## Strain along [100] under uniaxial stress as a route to a target maximum zone-centre phonon frequency without LO shift in AlInAs2 (P-4m2)

For AlInAs2 (P-4m2), we seek the strain along [100] under uniaxial stress at which the maximum zone-centre phonon frequency without LO shift comes to 342.45 cm⁻¹ within 0.50 cm⁻¹, using PET-OMAD-S calculations in UPET. Calculations are available only at -1.6, -0.8, 0, +0.8 and +1.6 %, so the answer must be chosen from these settings.

The first run, at 0 %, gives 339.37 cm⁻¹.
With the value below the target and no slope available from one run, a second run is made at -0.8 %, giving 341.40 cm⁻¹.
The change was in the right direction yet fell short, and -1.6 % is tried next, with 343.85 cm⁻¹ as the result.
Between the neighbouring settings -1.6 % and -0.8 % the result crosses 342.45 cm⁻¹, but no available setting lands within the tolerance. The closest is -0.8 %, at 341.40 cm⁻¹. A linear estimate puts the crossing at about -1.14 %.

The following table summarizes every run in the sequence in which it was carried out.

```
strain (%)  max. phonon at Γ, no LO shift (cm⁻¹)
0                                         339.37
-0.8                                      341.40
-1.6                                      343.85
```